There are 10 crystals that contain rhodium to choose from, and the one wanted has a volume per atom of 12.45 Å³, to within 0.20 Å³. Its volume per atom is found by calculations with PET-OMat-S in UPET 0.3.1, done for one candidate after another. The mean atomic mass of each candidate is already known and is listed in the table below.

| candidate | structure | mean atomic mass (u) |
|---|---|---|
| Al2CuRh | Heusler | 55 |
| Co3Rh3Ru2 | P3m1 | 86 |
| Nb5VCoRh | Pmm2 | 85 |
| FeRh2Sn | Heusler | 95 |
| MnRhB2P2 | Pm | 40 |
| FeNiRh2 | P-6m2 | 80 |
| Nb6CoRh | Pm-3 | 90 |
| La7Rh3 | P6_3mc | 128 |
| Al2Ni3Cu2Rh | Fmm2 | 58 |
| Mn4Fe7RhSi4 | P-43m | 52 |

For crystals that contain rhodium, previous calculations suggest that a higher mean atomic mass usually goes together with a larger volume per atom. The search made use of this trend.

The first calculation is for Nb6CoRh and gives 16.93 Å³.

Since the result is above the target, a crystal with a lower mean atomic mass is chosen next. This is Al2Ni3Cu2Rh, whose mean atomic mass is 58 u, and it gives 12.18 Å³.

The value is too low. The next choice is therefore FeNiRh2, which has a higher mean atomic mass of 80 u, and its result is 12.53 Å³.

This is within the tolerance of the target, so this crystal is the one that was looked for.